We look for a crystal among 14 crystals that contain tin whose mean nearest-neighbour distance is 2.1140 Å, to within 0.0400 Å. Candidates are calculated one by one with r2SCAN in VASP.

For all candidates the mean atomic mass is already known. It is listed here.

```
candidate,mean atomic mass (u)
Y4Pt4GeSn3 (P-43m),130.39
ZnSnB4 (Pmmm),37.89
Ge3SnSe4 (C2/m),81.56
Si2GeSnO8 (Pm),31.29
GeSnTe2 (Cm),111.63
Cs2SnBr5Cl (I4mm),91.06
Si2Ge3Sn3 (Cm),78.77
Zn2SnO3 (I4/mmm),49.58
SnSeS (P4/mbm),76.58
Ta12Si2GeSn (Fm-3),151.18
Si2Sn2Se7S (P1),73.20
CaSn2PbO6 (I-42m),58.07
Si4Ge3Sn5 (P3m1),76.98
MgSnP2C2 (Pmm2),38.16
```

The choice is guided by what earlier results show for crystals that contain tin: where the mean atomic mass is higher, the mean nearest-neighbour distance is mostly larger as well.

First we calculate ZnSnB4, which gives 2.0480 Å.

The value lies below the target. The next candidate, Zn2SnO3, has a higher mean atomic mass of 49.58 u and yields 2.1061 Å.

That matches the target of 2.1140 Å, so this crystal is the one sought.